# The share of Nb replaced by Ta at which Nb2N (P-31m) has the wanted volume per atom

I looked for the share of Nb replaced by Ta at which the volume per atom of Nb2N (P-31m) hits 13.374 Å³ (tolerance 0.009 Å³), using PET-MAD-S 1.6 in UPET. Runs are only available at 0, 33.3, 50, 83.3 and 100 %.

First run at 33.3 %, result 13.443 Å³. Too high, but one run can't show which way to move. A second run at 50 %: 13.416 Å³. The last two runs, joined by a straight line, put the target near 76 %. The closest available, 83.3 %, gives 13.371 Å³. Close enough to 13.374 Å³, so that ends the search after three runs.